## Which of the crystals that contain antimony has the wanted density

Here the target is a density of 3.77 g/cm³, within 0.08 g/cm³. There are 12 crystals that contain antimony to choose from. We work through them one at a time with PBE in the unnamed code. The mean atomic mass is already known for every candidate. It is listed below.

<table>
<tr><th>candidate</th><th>structure</th><th>mean atomic mass (u)</th></tr>
<tr><td>InSb2</td><td>Cmcm</td><td>119.45</td></tr>
<tr><td>Ga5Sb3As2</td><td>I-4m2</td><td>86.37</td></tr>
<tr><td>Sb2P3H</td><td>P-4m2</td><td>56.24</td></tr>
<tr><td>BiSb3O2</td><td>Fd-3m</td><td>101.04</td></tr>
<tr><td>BaMgSbF</td><td>P4/nmm</td><td>75.60</td></tr>
<tr><td>Ge2Sb2Te</td><td>P-3m1</td><td>103.28</td></tr>
<tr><td>In3SbAs2</td><td>P3m1</td><td>102.68</td></tr>
<tr><td>B2SbI3</td><td>P4/mmm</td><td>87.35</td></tr>
<tr><td>GeSbTe3</td><td>P6/mmm</td><td>115.44</td></tr>
<tr><td>Al4BSbP2</td><td>I-42m</td><td>37.81</td></tr>
<tr><td>CaSb4</td><td>P6/mmm</td><td>105.42</td></tr>
<tr><td>Ge3Sb2</td><td>R-3m</td><td>92.28</td></tr>
</table>

Among crystals that contain antimony, a higher mean atomic mass mostly goes with a higher density. We use this to choose the next candidate. Our first choice is BiSb3O2. The calculation gives 4.44 g/cm³. The result is above the target. We move to Ga5Sb3As2, with a lower mean atomic mass of 86.37 u. Its result is 5.24 g/cm³. So Ga5Sb3As2 moved us away from the target. The rule of thumb fails here, and the mean atomic mass is not the whole story. The search goes on. A lower mean atomic mass should bring the value down. So we try Sb2P3H, at 56.24 u. The result is 3.76 g/cm³. So this crystal is the one sought. We stop here.